Task: find the biaxial strain in the (010) plane at which the volume per atom of Ni4Si3Ge (Pm) reaches 12.64 Å³, within 0.01 Å³. Each trial is a PBE calculation in VASP 6.6.1. Keep in mind that calculations are possible at -1.2, 0, +1.2 and +2.4 % only.

Starting at +1.2 %, the result is 12.67 Å³. So far the result is too high, and it is known that stretching a crystal usually gives it more volume. The search therefore continues with 0 % and obtains 12.60 Å³. In the end, neither 0 % nor +1.2 % gives a result within the tolerance, although 12.64 Å³ lies between their results and the two settings are neighbours. The closer one is +1.2 %, at 12.67 Å³. A straight line through both results hits the target near +0.7 %.